**Which biaxial strain in the (100) plane gives PbClF (P4/nmm) the volume per atom we want?**

The task is to find the biaxial strain in the (100) plane at which PbClF (P4/nmm) has a volume per atom of 18.40 Å³, within 0.03 Å³. I use LDA in CP2K 2026.2 for the calculations. You can choose among -3, -2, -1 and 0 %, since these are the settings at which runs can be done.

I start at 0 % and get 18.91 Å³. The current result is too high. I use the fact that stretching a crystal usually gives it more volume to choose the side, and run -2 %. The result is 18.57 Å³.

A straight line through the last two runs reaches the target at about -3.0 %. The nearest setting available is -3 %, and it gives 18.40 Å³. That is within the tolerance, which ends the search.